Using CP2K and PBEsol, the minimum direct gap of 12 crystals that contain germanium is calculated one candidate at a time until a value of 1.516 eV within 0.100 eV is found.

Earlier calculations give the formation energy of every candidate, as listed in the following table.

| candidate | structure | formation energy (eV/atom) |
|---|---|---|
| SiGeO4 | Pmma | −2.0389 |
| SiGe3 | Cm | 0.0112 |
| Y3GeN3O2 | Fmm2 | −1.9706 |
| ZnGeO3 | R-3 | −1.5896 |
| KGeI3 | cubic perovskite | −0.9768 |
| HfPtGe | half-Heusler | −1.0157 |
| GeO2 | P3_221 | −1.5402 |
| CaGeS2 | R-3m | −1.2080 |
| Ca2GeO4 | P-3m1 | −2.4158 |
| Ge3N4 | Fd-3m | −0.1070 |
| GeC3O8 | C2 | −1.0316 |
| ZrHfGe2O8 | I-4 | −2.6521 |

For crystals that contain germanium, earlier results indicate that the minimum direct gap is mostly smaller where the formation energy is higher. Candidates are chosen accordingly. The search starts with SiGeO4, which gives 3.649 eV. As the last value lies above the target, KGeI3, with a higher formation energy of −0.9768 eV/atom, follows. It yields 0.291 eV. By linear estimate, the target corresponds to a formation energy of about −1.3643 eV/atom. The next candidate is therefore CaGeS2, whose formation energy is −1.2080 eV/atom. It gives 1.505 eV. For CaGeS2, the 1.505 eV obtained lies within the tolerance, so CaGeS2 is taken as the answer.